Among 12 crystals of space group C222, one is to be found whose density of states near the Fermi level equals 0.431 states/eV per atom within a tolerance of 0.010 states/eV per atom. The candidates are calculated one after another, with PBEsol in CP2K 2026.2.

The table below lists the volume per atom of the candidates, taken from earlier calculations.

| candidate | volume per atom (Å³) |
|---|---|
| Ti2TaGe6 | 16.00 |
| Ti2NbGe6 | 16.08 |
| Pd2SiGe | 15.40 |
| Ga4CdNiBi4 | 24.89 |
| AlSi2S6 | 27.34 |
| SiGeSn2 | 22.96 |
| AlSi2Se6 | 32.85 |
| SiGePb2 | 25.55 |
| AlSi2O6 | 15.17 |
| Nb2MnSi6 | 13.60 |
| AuPdSn8 | 25.62 |
| Ti2VGe6 | 15.50 |

Among crystals of space group C222, a larger volume per atom has mostly been found to go with a higher density of states near the Fermi level. The choice of candidates is guided accordingly. For AlSi2S6, taken first, the density of states near the Fermi level comes out as 0.638 states/eV per atom. The value lies above the target. A candidate with a smaller volume per atom is therefore needed, and Ti2NbGe6, with 16.08 Å³, is calculated, giving 0.360 states/eV per atom. As the result is too low, SiGeSn2 is taken next, its volume per atom of 22.96 Å³ being larger. The calculation gives 0.435 states/eV per atom. This crystal meets the target within the tolerance, and no further candidates are examined after three runs.